A survey of crystals of space group P3m1 that contain carbon in search of a wanted density

The question here is which of 12 crystals of space group P3m1 that contain carbon has a density of 12.108 g/cm³, within 0.400 g/cm³. The density is calculated with r2SCAN in GPAW, one candidate at a time. The following table gives the known mean atomic mass for every candidate.

| candidate | mean atomic mass (u) |
|---|---|
| HfW2CN2 | 98 |
| TiSi5C6 | 22 |
| Zr2HfSiC4 | 55 |
| TaWSi2C4 | 59 |
| V4GeSnC4 | 44 |
| Nb2Mo2CN3 | 54 |
| Zr2HfCN2 | 67 |
| Ge11C | 68 |
| Ta4SnPbC4 | 110 |
| ZrTa5CN5 | 90 |
| MoSi3C4 | 29 |
| HfNbWC3 | 82 |

Since earlier results for crystals of space group P3m1 that contain carbon show that a higher mean atomic mass mostly goes with a higher density, this trend serves as a guide in the search. A first calculation for V4GeSnC4 yields a density of 5.454 g/cm³. That falls short, so a crystal with a higher mean atomic mass is next. For ZrTa5CN5, with a mean atomic mass of 90 u, we find 13.670 g/cm³. A linear estimate from the last two results suggests a mean atomic mass near 81 u. The closest remaining candidate is HfNbWC3, at 82 u, which yields 12.040 g/cm³. This is the crystal we wanted, and the search ended after three runs.